## MnNiSb (half-Heusler): finding the right biaxial strain in the (001) plane for a target density

Here's the question. At what biaxial strain in the (001) plane does the density of MnNiSb (half-Heusler) reach 7.746 g/cm³, within 0.009 g/cm³? We answer it with PBEsol calculations in VASP. The choices are 0, +0.75, +1.5 and +2.25 %. Those are the only settings we can run.

First run: 0 %. Result: 7.933 g/cm³. The last value was too high. We know stretching a crystal usually lowers its density. That tells us the side to search. +1.5 % is next, and it gives 7.811 g/cm³. A linear estimate from the last two runs says about +2.30 %. Closest available is +2.25 %. It gives 7.747 g/cm³. Close enough to 7.746 g/cm³. We can stop.